## Adjusting the biaxial strain in the (001) plane until SiGeO4 (Cmmm) has the wanted maximum zone-centre phonon frequency without LO shift

At what biaxial strain in the (001) plane does SiGeO4 (Cmmm) reach a maximum zone-centre phonon frequency without LO shift of 928.55 cm⁻¹, to within 4.00 cm⁻¹? I run LDA calculations in the unnamed code to answer that. Keep in mind that the setup allows -1.5, 0, +1.5 and +3 % and nothing else.

Starting at 0 %, I get a value of 894.16 cm⁻¹. The value is too low. With only one run I cannot tell the direction, so I try +1.5 % next and get 864.93 cm⁻¹. A straight line through the last two runs reaches the target at about −1.8 %. The nearest setting available is −1.5 %, and it gives 926.29 cm⁻¹. That result is close enough to 928.55 cm⁻¹, and the search ends after three runs.